Which of 13 films with (010) faces has an electron affinity of 3.810 eV, within 0.040 eV? We calculate the electron affinity for one candidate at a time, with r2SCAN in the unnamed code. A separate method, PBE, was used earlier to relax the crystal structures. For each candidate, the band gap comes from earlier calculations. They are listed here.

| candidate | crystal structure | film | band gap (eV) |
|---|---|---|---|
| GeSn(010) | P2_1/m | 8.8 Å, H-capped | 0.8 |
| SiGe(010) | Amm2 | 13.9 Å, H-capped | 1.1 |
| Ge2BiSbTe5(010) | Cm | 6.2 Å | 0.9 |
| Mg2ZnCdO4(010) | Cm | 5.1 Å | 2.2 |
| BaAu2PbO4(010) | C2/m | 7.6 Å | 0.3 |
| AlWMo2N4(010) | Cm | 6.2 Å | 0.2 |
| Ga3InN4(010) | Cm | 8.3 Å | 1.4 |
| Na3ScCl6(010) | P2_1/c | 10.8 Å | 3.8 |
| In5As2P3(010) | Cm | 8.6 Å | 1.3 |
| Cd2HgTe2Se(010) | Imm2 | 4.6 Å | 1.8 |
| Ag4GeCS6(010) | Cm | 5.9 Å | 1.0 |
| ZrO2(010) | P2_1/c | 10.5 Å | 2.5 |
| Zn4Te2SeS(010) | Cm | 10.4 Å | 2.2 |

Among films with (010) faces, a larger band gap mostly goes with a smaller electron affinity, according to earlier results. The search uses this to pick the next candidate.

1. The search begins with SiGe(010). The calculation gives 3.477 eV.
2. That is too low. So the next crystal should have a smaller band gap. We pick Ge2BiSbTe5(010), with 0.9 eV. It gives 3.760 eV.
3. That falls short. Next is GeSn(010), whose band gap is smaller at 0.8 eV. The calculation yields 3.828 eV.

The result is within the tolerance of the target value. This crystal is the answer.